**A screen of crystals that contain potassium for a chosen linear thermal expansion coefficient at 300 K**

The question was which of 11 crystals that contain potassium had a linear thermal expansion coefficient at 300 K of 12 ×10⁻⁶/K, within 1 ×10⁻⁶/K. We calculated the linear thermal expansion coefficient at 300 K one candidate at a time, with PBEsol in VASP.

We started from earlier results. The table gives the bulk modulus for each candidate.

| candidate | structure | bulk modulus (GPa) |
|---|---|---|
| K2HgSnTe4 | I-42m | 18.89 |
| KAuSe | Cmcm | 14.55 |
| KYO2 | R-3m | 87.97 |
| K3NaMg4Sb4 | I4mm | 24.60 |
| KNaTe | P4/nmm | 17.90 |
| KCdP | P4/nmm | 33.20 |
| Rb3KCl4 | Pm-3m | 17.07 |
| K2Li2SeS | Imma | 27.76 |
| KMgP | P4/nmm | 32.36 |
| K2HCl | P4/mmm | 17.13 |
| K3La2YTe6 | C2/m | 27.78 |

We relied on a trend seen in crystals that contain potassium. Where the bulk modulus was higher, the linear thermal expansion coefficient at 300 K was mostly smaller. The next candidate was picked on that basis. The first candidate was KCdP. Its linear thermal expansion coefficient at 300 K came out as 21 ×10⁻⁶/K. Above the target. A crystal with a higher bulk modulus was needed. We took KYO2 (87.97 GPa), which gave 13 ×10⁻⁶/K. The crystal matched the target. We stopped here.